### Searching crystals of space group P3m1 for a target band gap

Among 11 crystals of space group P3m1, we look for a band gap of 4.325 eV, with a tolerance of 0.100 eV. The band gap is calculated with r2SCANh in VASP, one crystal after another. We took the structures as relaxed with PBE+D3(BJ) and did not relax them again.

We already know the mean atomic mass of all candidates. It is listed here.

```
candidate   mean atomic mass (u)
Zn2AsI                     83.15
GdAlO3                     46.45
YAlO3                      32.78
In4Se3S                    91.03
LaAlO3                     42.78
MoSeS                      68.99
Zn2SbI                     94.86
SnSeS                      76.58
Zn2PI                      72.16
AlGa3SeS3                  51.41
GaIn3Se2S2                 79.53
```

Among crystals of space group P3m1, a higher mean atomic mass has in earlier results mostly gone with a smaller band gap, and we use this to pick the next candidate.

Our first choice is Zn2AsI, with a result of 1.259 eV. The result is below the target. Next is YAlO3, with a lower mean atomic mass of 32.78 u, which gives 4.394 eV. This crystal is the one we were looking for.